**Finding the pressure that gives Al2O3 (C2/m) a target lattice parameter b**

This search asks which pressure gives Al2O3 (C2/m) a lattice parameter b of 2.904 Å, within 0.002 Å. The calculations are done with PET-OMAD-S+D3(BJ) in UPET 0.3.1. Runs can be done at 0, 2.5, 5, 7.5 and 10 GPa, but not at any setting in between or beyond.

The first run, at 10 GPa, gives 2.862 Å. The value we have is too low, and we know that pressure usually shortens the lattice parameters. That points us to 7.5 GPa. This run gives 2.872 Å. A linear estimate from the last two runs points to about -0.5 GPa. We use 0 GPa, the nearest setting we can run, and obtain 2.903 Å. The run at 0 GPa gives 2.903 Å, which meets the target, so we stop after three runs.

The table below lists every run described above, in the order in which they were made.

```
pressure (GPa),b (Å)
10,2.862
7.5,2.872
0,2.903
```